For PtIrW2 (Pmm2), we search for the strain along [010] under uniaxial stress that gives a volume per atom of 15.315 Å³ within 0.010 Å³, calculating each setting with MACE-MPA-0 in MACE. Keep in mind that calculations are available only at 0, +1, +2 and +3 %, so the answer has to be one of these settings.

We start at 0 % and obtain 15.215 Å³. So far the result is too low. Recall that stretching a crystal usually gives it more volume. Following that, we try +1 % next and obtain 15.285 Å³. Continuing in the same direction to +2 %, we find 15.359 Å³. We have run out of settings. The results for +1 % and +2 %, two neighbours in the list, bracket the target of 15.315 Å³, but each misses it by more than the tolerance allows. The nearer one is +1 % with 15.285 Å³. Linear interpolation between the two suggests a value of about +1.4 % would hit the target.